The following question is considered: at which biaxial strain in the (001) plane is a volume per atom of 8.159 Å³ obtained for NiB (Cmcm), within 0.010 Å³? It is answered by calculations with PET-MAD-S 1.6 in UPET. The settings open to calculation are restricted to 0, +1, +2 and +3 %.

A first calculation is made at 0 %, giving 7.883 Å³.

The value obtained so far is too low. Since stretching a crystal usually gives it more volume, the next run is made at +2 %, which gives 8.065 Å³.

A straight line drawn through the last two points meets the target at about +3.0 %. The next run is carried out at the nearest available setting, +3 %, with the result 8.156 Å³.

This value lies within the tolerance of the target, so the search is concluded after three runs.